## Matching a required refractive index among crystals of space group Pm

Among 11 crystals of space group Pm, one with a refractive index of 2.611 to within 0.050 is sought. Each candidate in turn is calculated with PBEsol in VASP 6.6.1. For each candidate the band gap is already known from earlier work of this kind and appears in the table that follows.

| candidate | band gap (eV) |
|---|---|
| Rb3NaLi4O4 | 2.28 |
| Mg8TeSeS6 | 1.94 |
| Al6GaBN8 | 3.74 |
| In4SeS3 | 0.67 |
| La2BrCl5 | 3.78 |
| Li6AsPO8 | 4.57 |
| Al4SeS3 | 1.66 |
| Hf5GeN8 | 1.32 |
| Ba2SeSO6 | 3.69 |
| Ga4SeS3 | 1.68 |
| Ga3InS4 | 1.70 |

Earlier results for crystals of space group Pm show that those with a larger band gap mostly have a lower refractive index. This relation guides the choice among the candidates. For Li6AsPO8, the first candidate, the calculated refractive index is 1.647. Too low a result calls for a smaller band gap. The choice falls on Rb3NaLi4O4, whose band gap is 2.28 eV, and it gives 1.794. To raise the value, a crystal with a smaller band gap is needed. In4SeS3, with 0.67 eV, gives 3.376. By a linear estimate, a band gap of about 1.45 eV should meet the target. Among the remaining crystals, Hf5GeN8 lies nearest with 1.32 eV. Its result is 2.581. It is thus the crystal that was looked for.